For MoTe2 (single layer), which share of Mo replaced by W brings the ionisation energy to 5.156 eV, within 0.009 eV? We calculate it with LDA, using GPAW. The available runs are at 0, 25, 50, 75 and 100 % only.

At 75 % the result is 5.023 eV. That is too low. One run does not tell us which way to go, so we try 25 % next and get 5.110 eV. Good direction, not there yet. Going further to 0 % gives 5.152 eV. The result matches 5.156 eV within the tolerance, which ends the search after three runs.